Pressure needed for a target band gap in Ga4SbAsP2 (I-4)

Ga4SbAsP2 (I-4): vary pressure until the band gap is 2.131 eV (tolerance 0.006 eV). Calculated with PBE0@PBE using GPAW 26.7.0. Crystal structures were relaxed with PBEsol before these calculations. Runs are available only at 0, 1.5, 3 and 4.5 GPa.

Run 1, at 4.5 GPa: 2.184 eV. Result of the first run is above the target. That run already sat at the limit of the range, so the search can only move one way. 1.5 GPa gives 2.128 eV. That meets the tolerance. No further runs needed.